Among 8 crystals of four elements, a crystal with an effective electron mass of 0.4 mₑ, within 0.1 mₑ, was sought. Candidates were calculated one after another with PBEsol in SIESTA. Values of the band gap for all candidates came from earlier calculations and are shown below.

| candidate | band gap (eV) |
|---|---|
| SrCaZr2O6 (Fm-3m) | 3.197 |
| ScAlIn2N4 (Pmmm) | 0.893 |
| Li6SbAsO8 (P2) | 2.802 |
| Sc2AlInO6 (P-6m2) | 2.460 |
| La2YScO6 (Amm2) | 3.268 |
| ZrSi2SnO8 (Immm) | 2.052 |
| MgTaNbO6 (P-42_1m) | 2.324 |
| MgZn2Hg2S5 (Imm2) | 1.149 |

Earlier results for crystals of four elements showed that those with a larger band gap mostly had a larger effective electron mass, and this guided the choice of candidates.

Starting with MgZn2Hg2S5, the effective electron mass was found to be 0.1 mₑ. The value fell short of the target, and ZrSi2SnO8, whose band gap of 2.052 eV was larger, was calculated next. It gave 0.3 mₑ. It was thus the crystal the search had aimed at, and no further candidates were examined.